We want the biaxial strain in the (10-10) plane at which the band gap of AlH3 (R-3c) comes to 1.9 eV, give or take 0.1 eV. Calculations with LDA in FLEUR MaX-R8.1 should tell us. Structural relaxation was done separately and earlier, with PBEsol. We can run the calculations at -1, 0, +1 and +2 % and at no other settings.

First up is 0 %, giving 2.2 eV. That is too high, and one run does not show which way to move, so the second run goes at -1 %. It gives 2.3 eV. The last step went the wrong way, so the next run is on the other side, at +1 %. It gives 2.1 eV. The last step went the right way but not far enough, so we go further, to +2 %. It gives 1.9 eV. This one is within tolerance. +2 % gives 1.9 eV against a target of 1.9 eV, found in four runs.